To establish the share of Al replaced by Ga that gives LaAlO3 (cubic perovskite) a density of 6.40 g/cm³, within 0.04 g/cm³, a series of SevenNet-l3i5 calculations is run in SevenNet 0.13.0. Calculations are available only at 0, 33.3, 66.7 and 100 %.

The first run, at 100 %, gives 7.12 g/cm³. A value that is too high at the very edge of the range leaves only one direction open. Accordingly, 33.3 % is tried next, with a result of 6.67 g/cm³. The direction of the last step was correct, but its size was not sufficient. A run further on, at 0 %, yields 6.42 g/cm³. This lies within the tolerance, and no further runs are required.

The following table gives all runs in the order in which they were made.

```
share replaced (%)  density (g/cm³)
100                            7.12
33.3                           6.67
0                              6.42
```